A volume per atom of 23.312 Å³, within 0.900 Å³, is looked for among 14 crystals of space group P3m1. Candidates are calculated singly with MACE-MPA-0 in MACE.

Already available for all candidates is the mean atomic mass, as listed below.

```
candidate,mean atomic mass (u)
ZrSiC2,36
Si2Ge3C,48
InCuAg2,99
Cd3HgTe2S2,107
TiMoCN,42
MgSnN2,43
Mg2Zn3CdS6,46
ZnCdTe2,108
Sr3GeSe,83
Si5Sn,43
Ta2W2CN3,98
ScInO3,42
Ta3Cr3C4,75
In2NiSn,102
```

Earlier results for crystals of space group P3m1 show that those with a higher mean atomic mass mostly have a larger volume per atom. This was used to guide the choice of candidates.

1. Mg2Zn3CdS6 is calculated first, and its volume per atom comes out as 22.180 Å³.
2. The value lies below the target, and a candidate with a higher mean atomic mass is taken: Si2Ge3C (48 u), which gives 18.384 Å³.
3. The rule of thumb is not followed by Si2Ge3C, whose result lies further from the target. Other factors than the mean atomic mass must play a part, and the search is continued. With the result below the target, Ta3Cr3C4 is calculated next, as its mean atomic mass of 75 u is higher. This yields 11.011 Å³.
4. Against the rule of thumb, Ta3Cr3C4 led further from the target, which shows that more than the mean atomic mass matters. The search is continued nonetheless. Since the value is too low, a higher mean atomic mass is looked for. ZnCdTe2 (108 u) is chosen and gives 33.239 Å³.
5. The linear estimate from the last two results is a mean atomic mass of about 93 u. The remaining candidate nearest to that is Ta2W2CN3, at 98 u, and it gave 10.394 Å³.
6. Following a straight line through the last two results, a mean atomic mass of about 104 u should fit. In2NiSn, with 102 u, is the nearest remaining and gives 22.574 Å³.

The target of 23.312 Å³ is met within the tolerance, so this crystal is the one that was looked for.